Matching a chosen surface energy within films that contain antimony

This search goes through 15 films that contain antimony one at a time, calculating the surface energy with PET-OMat-S in UPET, until one reaches 0.51 J/m² within 0.04 J/m². The table below gives the mean nearest-neighbour distance of every candidate, taken from earlier calculations.

```
candidate          crystal structure    film  mean nearest-neighbour distance (Å)
InPd2Sb(100)                    Pmma  10.5 Å                               2.7177
In3SbP2(100)                   I-4m2   4.3 Å                               2.5688
MnSb(10-10)                NiAs type  10.6 Å                               2.7041
Ga2BiSb(11-20)                   R3m   6.7 Å                               2.7175
GaInSb2(11-20)                   R3m   8.9 Å                               2.7322
OsSbSe(001)                   P2_1/c  11.8 Å                               2.4913
B3SbAs2(010)                    Imm2  20.9 Å                               2.1071
InSbTe3(010)                      Cc  16.3 Å                               2.8386
Cu3SbSe4(100)                  I-42m   8.4 Å                               2.4084
Ga3Sb2As(11-20)                 P3m1   6.3 Å                               2.5829
OsSbS(001)                    P2_1/c  11.6 Å                               2.4020
La2Sb(100)                    I4/mmm   7.0 Å                               3.2835
AlGaIn3Sb5(11-20)                R3m   9.0 Å                               2.7723
CdSb(001)                       Pbca  13.1 Å                               2.8291
In4SbAsP2(010)                    Cm   4.3 Å                               2.5789
```

Among films that contain antimony, a larger mean nearest-neighbour distance has mostly gone with a lower surface energy in earlier results. The search uses this as a guide. The calculation for OsSbS(001), the first candidate, gives 1.18 J/m². As the result is above the target, the next candidate should have a larger mean nearest-neighbour distance. InSbTe3(010), at 2.8386 Å, comes out at 0.10 J/m². By a linear estimate the target sits at a mean nearest-neighbour distance of about 2.6729 Å, so the next candidate is MnSb(10-10), with 2.7041 Å, the nearest of those left. Result: 0.78 J/m². Linear estimate from the last two results: a mean nearest-neighbour distance of about 2.7575 Å. The closest remaining candidate is AlGaIn3Sb5(11-20), at 2.7723 Å, which gives 0.37 J/m². Below target, hence a candidate with a smaller mean nearest-neighbour distance: InPd2Sb(100), with 2.7177 Å, giving 0.47 J/m². That matches the target of 0.51 J/m². Search closed after five runs.